# How a crystal with a target volume per atom is picked out from crystals of space group I-4m2

The task is to find which of 9 crystals of space group I-4m2 has a volume per atom of 25.9 Å³, within 0.8 Å³. For this, the volume per atom of one candidate after another is calculated with PBE, using VASP. The mean atomic mass of each candidate is already known and is listed in the following table.

```
candidate   mean atomic mass (u)
K5SrCaP3                      42
Ga3Sb2P5                      61
YNbSi2O8                      30
SnPb                         163
Al3SbAs2                      59
ZrTiSiSnO8                    34
Si4GeC5                       25
GaTlAsP                       95
ScGaGeS4                      45
```

In earlier results for crystals of space group I-4m2, crystals with a higher mean atomic mass mostly showed a larger volume per atom. Candidates are therefore picked with this trend in mind.

1. The calculation is first made for SnPb, giving 30.9 Å³.
2. A lower mean atomic mass should bring the value down, so GaTlAsP is chosen, with 95 u. Its result is 26.0 Å³.

With this crystal the target is reached, so no further candidates need to be calculated.